Matching a set change in volume per atom within zirconium-doped crystals that contain nitrogen

Which of the 10 zirconium-doped crystals that contain nitrogen reaches a change in volume per atom of 0.83 %, within 0.04 %, follows from calculations with MACE-MPA-0 in MACE, run for one candidate at a time. The table below lists the distance to the site's neighbours for each candidate, taken from earlier calculations.

| candidate | crystal structure | defect | mean distance to neighbours (Å) |
|---|---|---|---|
| HfNbCN | R3m | Zr-doped, cell of 28 atoms | 2.2913 |
| Sc2InN3 | Immm | Zr-doped, cell of 30 atoms | 2.2611 |
| ScInN2 | R-3m | Zr-doped, +1.6% biaxial strain in the (0001) plane, cell of 28 atoms | 2.2920 |
| Ti2CN | P4/mmm | Zr-doped, cell of 32 atoms | 2.2139 |
| ScAlInN3 | P3m1 | Zr-doped, cell of 24 atoms | 2.2800 |
| Hf5N5O2 | C2/m | Zr-doped, cell of 36 atoms | 2.1933 |
| TaNbCN | R3m | Zr-doped, cell of 28 atoms | 2.2885 |
| MoN | P6_3/mmc | Zr-doped, cell of 72 atoms | 2.2459 |
| HfTiN2 | P4/mmm | Zr-doped, cell of 32 atoms | 2.2467 |
| Hf2CN | P-3m1 | Zr-doped, cell of 36 atoms | 2.3248 |

In earlier results for zirconium-doped crystals that contain nitrogen, the change in volume per atom is mostly smaller when the distance to the site's neighbours is larger. The candidates are chosen with this in mind.

The search starts with Zr-doped ScInN2, whose change in volume per atom comes out at -0.08 %. The result falls short of the target. The search moves to a smaller distance to the site's neighbours and takes Zr-doped MoN (2.2459 Å), which gives 0.85 %. This matches the target of 0.83 %, and the search ends after two runs.